# Search among crystals of three elements for a crystal with a given longitudinal speed of sound

Using UPET with PET-MAD-S 1.6, I determine which of 10 crystals of three elements has a longitudinal speed of sound of 6.4 km/s, to within 0.1 km/s, by calculating one candidate after another.

Before starting, I collect the known volume per atom of each candidate from earlier calculations in a table.

| candidate | structure | volume per atom (Å³) |
|---|---|---|
| SrCa2F6 | I4/mmm | 14.390 |
| HfMoC2 | P4/mmm | 11.216 |
| Al4Bi3As | P-4m2 | 29.783 |
| TaW2N3 | P-6m2 | 10.344 |
| HfPdSn | half-Heusler | 21.009 |
| TiWGe2 | Pmm2 | 15.661 |
| InAuPd2 | P4/mmm | 16.717 |
| K4CdSb2 | R-3m | 44.909 |
| AlBN2 | P-4m2 | 8.036 |
| YMgAg | P-62m | 23.253 |

Earlier results for crystals of three elements show that those with a larger volume per atom mostly have a lower longitudinal speed of sound. I use this to guide the choice of the next candidate.

Run 1: AlBN2, with a longitudinal speed of sound of 12.4 km/s.

With the result above the target, I go to a larger volume per atom and calculate Al4Bi3As (29.783 Å³). It gives 4.0 km/s.

From a straight line through the previous two points, I expect the target at a volume per atom of roughly 23.570 Å³. I calculate YMgAg (23.253 Å³), the nearest one left, and obtain 3.6 km/s.

The result for YMgAg went against the expected direction, so the volume per atom is not all that matters. I carry on with the search. With the result below the target, I go to a smaller volume per atom and calculate HfMoC2 (11.216 Å³). It gives 6.3 km/s.

That matches the target of 6.4 km/s within the tolerance, and I stop after four runs.